Search among crystals of space group C2/m that contain carbon for a given mean nearest-neighbour distance

Which of these 11 crystals of space group C2/m that contain carbon reaches a mean nearest-neighbour distance of 2.207 Å within 0.009 Å? Running them in turn with SevenNet-0 in SevenNet 0.13.0.

Each candidate's mean atomic mass is already available. Here it is.

\begin{tabular}{lr}
\hline
candidate & mean atomic mass (u) \\
\hline
Ta2Nb4C3 & 85.51 \\
Mo6C5 & 57.80 \\
Hf2NbWC4 & 85.22 \\
Hf3CN2 & 95.92 \\
Al6C5 & 20.18 \\
Hf2Ta3C5 & 95.99 \\
Ta3VC4 & 80.23 \\
ZrAlW2C4 & 66.74 \\
TaNb3C2N2 & 63.96 \\
Hf2VWC4 & 79.98 \\
SiGeC & 37.58 \\
\hline
\end{tabular}

Earlier results on crystals of space group C2/m that contain carbon: mean atomic mass and mean nearest-neighbour distance mostly rise together. A higher mean atomic mass usually means a larger mean nearest-neighbour distance. This guides which candidate to try.

Ta3VC4 first. Result: 2.180 Å.

This is below the target, so a crystal with a higher mean atomic mass is next: Ta2Nb4C3, with 85.51 u. It gives 2.194 Å.

Under target, so higher mean atomic mass next. Candidate Hf3CN2, mean atomic mass 95.92 u. Result: 2.265 Å.

Search stopped. The results so far and the search rule say the wanted crystal should have a mean atomic mass between 85.51 u and 95.92 u. No untried candidate falls in that range. Closest result: Ta2Nb4C3, with 2.194 Å.